From a set of 11 crystals of two elements, a crystal with a volume per atom of 30.5 Å³ (tolerance 0.9 Å³) is sought. The calculations are carried out with PBE in the unnamed plane-wave code, for one candidate at a time. For all candidates, the mean atomic mass is available in advance, as shown below.

<table>
<tr><th>candidate</th><th>mean atomic mass (u)</th></tr>
<tr><td>KGe2 (R-3m)</td><td>61</td></tr>
<tr><td>MgH2 (P4/mmm)</td><td>9</td></tr>
<tr><td>CdAg2 (cubic Laves)</td><td>109</td></tr>
<tr><td>Pb3Se (R-3c)</td><td>175</td></tr>
<tr><td>NaCa2 (P6/mmm)</td><td>34</td></tr>
<tr><td>Li2B3 (P6/mmm)</td><td>9</td></tr>
<tr><td>BiSb4 (R-3m)</td><td>139</td></tr>
<tr><td>Mg2Sn (antifluorite)</td><td>56</td></tr>
<tr><td>In3O (Cu3Au type)</td><td>90</td></tr>
<tr><td>AlNi (CsCl type)</td><td>43</td></tr>
<tr><td>GaF (zinc blende)</td><td>44</td></tr>
</table>

Among crystals of two elements, earlier results indicate that a higher mean atomic mass mostly goes with a larger volume per atom. The choice of candidates follows this trend.

CdAg2 is taken as the starting candidate, and its volume per atom is found to be 20.2 Å³. This lies below the target. With its higher mean atomic mass of 175 u, Pb3Se is calculated next and gives 32.0 Å³. That is too high, so the next candidate has a lower mean atomic mass: BiSb4, at 139 u. It gives 31.1 Å³. The deviation from the target is within the tolerance, which identifies this crystal as the one sought.